The search concerns 12 point defects in crystals that contain niobium. The aim is to find one with a change in volume per atom of 3.1 % ± 0.1 %, calculating the candidates one at a time with rev-vdW-DF2 in VASP 6.6.1.

For each candidate, the distance to the site's neighbours is already available from previous calculations.

```
candidate,crystal structure,defect,mean distance to neighbours (Å)
NbMo3Te3Se5,P3m1,20% As,2.5533
NbW3SeS7,P3m1,"P-doped, cell of 36 atoms",2.4349
NbMo3Se4S4,Pm,25% Sb,2.9165
NbW3Se6S2,P3m1,"Te-doped, cell of 36 atoms",2.7213
NbMoSe4,P-6m2,6.25% Cl,2.5664
NbMoTe2Se2,P-6m2,"In-doped, cell of 24 atoms",2.9399
NbWTeS3,P3m1,"Sb-doped, +0.8% biaxial strain in the (0001) plane, cell of 24 atoms",2.8258
TaNbTe2SeS,P3m1,"P-doped, cell of 36 atoms",2.4562
NbWMo2S8,Pmm2,"As-doped, cell of 24 atoms",2.6243
NbWSe4,P-3m1,"Cr-doped, cell of 36 atoms",2.4806
NbWMo2Se8,P-6m2,"Bi-doped, cell of 36 atoms",2.8920
YNbSe4,P2/m,"Ti-doped, cell of 24 atoms",2.5947
```

Among point defects in crystals that contain niobium, a larger distance to the site's neighbours has mostly gone with a larger change in volume per atom in earlier results. The choice of candidates follows this.

P-doped NbW3SeS7 is calculated first and gives a change in volume per atom of -0.1 %. The value lies below the target. Next comes Bi-doped NbWMo2Se8, which has a larger distance to the site's neighbours, namely 2.8920 Å, and gives 1.3 %. To raise the value, a candidate with a larger distance to the site's neighbours is taken: In-doped NbMoTe2Se2, at 2.9399 Å. The result is 3.1 %. The result matches the target of 3.1 % within the tolerance. This crystal is the one looked for.